Calculations with SevenNet at the SevenNet-0+D3(BJ) level are applied to 15 crystals of space group R3m, one at a time, to find a crystal whose maximum zone-centre phonon frequency without LO shift is 222.32 cm⁻¹ within 10.00 cm⁻¹.

Listed below is the known mean atomic mass of each candidate crystal.

```json
[
  {"candidate": "YAlO3", "mean atomic mass (u)": 33},
  {"candidate": "InSb3Te4Se2", "mean atomic mass (u)": 115},
  {"candidate": "ZnSnSe2", "mean atomic mass (u)": 86},
  {"candidate": "Bi2Sb2Te3S3", "mean atomic mass (u)": 114},
  {"candidate": "MnCdSe2", "mean atomic mass (u)": 81},
  {"candidate": "Ga5As4P", "mean atomic mass (u)": 68},
  {"candidate": "Bi3SbS6", "mean atomic mass (u)": 94},
  {"candidate": "InSe", "mean atomic mass (u)": 97},
  {"candidate": "Ga2SeS", "mean atomic mass (u)": 63},
  {"candidate": "In5As4P", "mean atomic mass (u)": 90},
  {"candidate": "GaSbTeSe2", "mean atomic mass (u)": 95},
  {"candidate": "Al5As4P", "mean atomic mass (u)": 47},
  {"candidate": "SbAsTe2S", "mean atomic mass (u)": 97},
  {"candidate": "BiSbTe2Se", "mean atomic mass (u)": 133},
  {"candidate": "Ga2AsP", "mean atomic mass (u)": 61}
]
```

Earlier results for crystals of space group R3m show that those with a higher mean atomic mass mostly have a lower maximum zone-centre phonon frequency without LO shift, and this trend guided the choice of candidates. Beginning with Ga2SeS, one obtains a maximum zone-centre phonon frequency without LO shift of 305.57 cm⁻¹. The value lies above the target, which points to a candidate whose mean atomic mass is higher. For ZnSnSe2, with 86 u, the result is 233.41 cm⁻¹. The linear estimate points to a mean atomic mass of about 90 u, and among the crystals still available In5As4P, at 90 u, lies closest. It gives 313.78 cm⁻¹. Against expectation, In5As4P takes the search further from the target, showing that the mean atomic mass does not account for everything. As the result exceeds the target, the search turns to a crystal with a higher mean atomic mass, namely Bi2Sb2Te3S3 (114 u), and obtains 225.67 cm⁻¹. This crystal is therefore the one that was sought, and the search ended there.